The task is to find a crystal with an ionisation energy of 6.327 eV, within 0.070 eV. There are 12 films that contain zinc to choose from. We calculate them one by one with PBE in VASP.

Earlier calculations give the mean nearest-neighbour distance of each candidate. The table below lists them.

| candidate | crystal structure | film | mean nearest-neighbour distance (Å) |
|---|---|---|---|
| ZnCd2Te2S(010) | Cm | 4.4 Å | 2.474 |
| ZnGeN2(11-20) | R3m | 4.8 Å | 1.842 |
| ZnP2O6(001) | C2/c | 9.5 Å | 1.577 |
| HgZnTe2(11-20) | P3m1 | 9.0 Å | 2.684 |
| MgZnO2(110) | P4/mmm | 10.7 Å | 2.136 |
| Mg2ZnO3(010) | C2/m | 9.1 Å | 2.055 |
| SrZn2As2(11-20) | P-3m1 | 8.5 Å | 2.626 |
| ZnHg2Te3(100) | Imm2 | 9.1 Å | 2.704 |
| Mg3Zn2O5(110) | I4/mmm | 4.3 Å | 2.122 |
| ZnO(11-20) | wurtzite | 6.6 Å | 1.927 |
| Zn2SeS(010) | Pmc2_1 | 6.8 Å | 2.368 |
| TiZnO3(0001) | R-3 | 18.8 Å | 1.909 |

The mean nearest-neighbour distance helps us here. In earlier results for films that contain zinc, crystals with a larger mean nearest-neighbour distance mostly had a lower ionisation energy.

We begin with ZnO(11-20) and obtain 6.124 eV. The value is below the target. Next comes TiZnO3(0001), whose mean nearest-neighbour distance is smaller at 1.909 Å. The result is 6.354 eV. With this crystal the search is complete.